Using LDA in GPAW, we calculate the minimum direct gap of 14 crystals of three elements one by one until one reaches 2.235 eV, within 0.100 eV. Before these calculations, the structures had been relaxed with another method, PBEsol. The table below lists each candidate with its mean atomic mass, which is known in advance.

| candidate | mean atomic mass (u) |
|---|---|
| ZrHf3O8 (Pmmm) | 62.89 |
| HfGeO3 (P4mm) | 59.82 |
| CaSb2O6 (P-31m) | 42.18 |
| Pb2SeS (P-3m1) | 131.36 |
| PbPS3 (P2_1/c) | 66.87 |
| AlGa5N6 (Cm) | 38.30 |
| Cd3Te2Se (I-4m2) | 111.90 |
| Hf2TeN2 (Immm) | 102.52 |
| LiGaO2 (I4_1/amd) | 27.17 |
| ZnPbSe2 (P3m1) | 107.63 |
| CsKCl2 (Cmcm) | 60.73 |
| TiGe2O6 (C222) | 32.12 |
| BaGeO3 (R-3m) | 51.59 |
| TiGe3O8 (P2/m) | 32.81 |

Within crystals of three elements, the minimum direct gap has mostly been smaller where the mean atomic mass is higher, according to earlier results. This rule, limited to crystals of three elements, steers the choice of candidates. First calculated is ZnPbSe2, and the result is 1.244 eV. Because this is too low, we try PbPS3, which has a lower mean atomic mass (66.87 u), and obtain 2.220 eV. That is within the tolerance of the target, and this crystal is the one we wanted.